## Films that contain nitrogen with a desired minimum direct gap

This search identifies, among 12 films that contain nitrogen, a crystal whose minimum direct gap equals 3.97 eV within 0.10 eV, calculating one candidate at a time (r2SCAN, the unnamed code).

Each candidate's mean nearest-neighbour distance, taken from earlier calculations, is listed in the table.

```
candidate       crystal structure    film  mean nearest-neighbour distance (Å)
Y3AlN4(11-20)                R-3m   6.7 Å                               2.0889
Zn2GaNO2(100)              Cmc2_1   4.8 Å                               1.8973
Sc4AlGaN6(010)               C2/m  13.8 Å                               2.1020
NbN(110)                   I4_1md  13.4 Å                               2.1690
Sc3GaN4(100)               I4/mmm   4.5 Å                               2.1021
CdCN2(11-20)                 R-3m   8.8 Å                               1.4880
ScInN2(010)                  C2/m   8.1 Å                               2.1688
Al2PN(11-20)                 P3m1   7.0 Å                               1.9560
BN(11-20)                wurtzite  12.8 Å                               1.5203
SrN6(010)                    Fddd  14.4 Å                               1.3809
Al2InN3(11-20)               P3m1   9.8 Å                               1.8892
MgZn2N2(11-20)              P-3m1   8.3 Å                               2.0423
```

Among films that contain nitrogen, a larger mean nearest-neighbour distance has mostly gone with a smaller minimum direct gap in earlier results, and this guides the search.

1. The first candidate, CdCN2(11-20), gives 2.53 eV.
2. The value is too low. SrN6(010), with a smaller mean nearest-neighbour distance (1.3809 Å), gives 4.01 eV.

This crystal fulfils the requirement, and the search is complete after two runs.